We look for the pressure that brings the volume per atom of CuH4Cl2O2 (Pmna) to 10.27 Å³, to within 0.09 Å³, with rev-vdW-DF2 calculations run in VASP. Calculations are limited to the settings 0, 2.5, 5 and 7.5 GPa.

The first run, at 0 GPa, gives 12.16 Å³. The value so far is too high. Since pressure lowers the volume per atom, the next setting is 2.5 GPa, which gives 11.07 Å³. A straight line through the last two runs reaches the target near 4.3 GPa. The nearest available setting is 5 GPa, which gives 10.43 Å³. The value moved toward the target without reaching it. Going further, to 7.5 GPa, gives 9.98 Å³. Neither 5 GPa nor 7.5 GPa, two neighbouring settings, gives a result within the tolerance, although 10.27 Å³ lies between their results. 5 GPa comes closest with 10.43 Å³. The interpolated setting is about 5.9 GPa.